# Finding the biaxial strain in the (001) plane that gives NaAg3I4 (P-43m) a set mean nearest-neighbour distance

Target: a mean nearest-neighbour distance of 2.8306 Å for NaAg3I4 (P-43m), within 0.0004 Å. Calculations with PBEsol in GPAW search over biaxial strain in the (001) plane. The search is limited to runs at -1.5, -0.75, 0, +0.75 and +1.5 %.

Run one: 0 %, with 2.8359 Å. It is known that stretching a crystal usually moves its atoms apart. With the current value too high, the next setting is -1.5 %, giving 2.8305 Å. The result lies within tolerance, and the search is complete after two runs.